Calculations with PET-OMat-S in UPET locate the biaxial strain in the (100) plane at which the density of FeNiB2 (I-4m2) comes to 7.00 g/cm³, accepting a deviation of 0.01 g/cm³. We compute this quantity only at 0, +1.2, +2.4 and +3.6 %.

Starting at 0 %, we obtain a value of 7.09 g/cm³. So far the value is too high. The known trend that stretching a crystal usually lowers its density points toward +1.2 %, and the run there produces 7.00 g/cm³. This result lies within the tolerance, and the search ends.